A target volume per atom of 19.4 Å³ for Al2Au (Fm-3m), within 0.1 Å³, is approached by varying the isotropic strain, with each run computed using PBEsol in the unnamed code. Only the settings -3, -2.5, -2, -1.5, 0, +0.5, +1, +1.5, +2.5 and +3 % were accessible to the calculations.

At −3 %, a value of 16.4 Å³ is obtained. The current value was too low. Given that a stretched lattice has more volume per atom, a run at −1.5 % was carried out, and 17.2 Å³ was found. Linear estimation based on the last two runs gives a setting of about +2.62 %. The run at +2.5 %, the closest available, results in 19.4 Å³. The result falls within the tolerance, and the search was terminated at this point.

The calculations described above are collected below, ordered as they were performed.

```
strain (%)	volume per atom (Å³)
-3	16.4
-1.5	17.2
2.5	19.4
```